**The density of TiVSi (R3m) as a function of pressure: locating a target value**

At what pressure does the density of TiVSi (R3m) reach 4.97 g/cm³, to within 0.02 g/cm³? We answer this with PBEsol calculations in VASP. Since calculations could be done at 0, 3, 6 and 12 GPa only, the question must be answered among these values.

Starting at 0 GPa, we find 4.61 g/cm³.

The value so far is too low. Since pressure raises the density, the next setting to try is 6 GPa, which gives 4.80 g/cm³.

A linear estimate based on the last two results gives about 11.4 GPa. The closest setting available is 12 GPa, and there the result is 4.97 g/cm³.

We have thus reached 4.97 g/cm³ within the tolerance, and the search finishes here.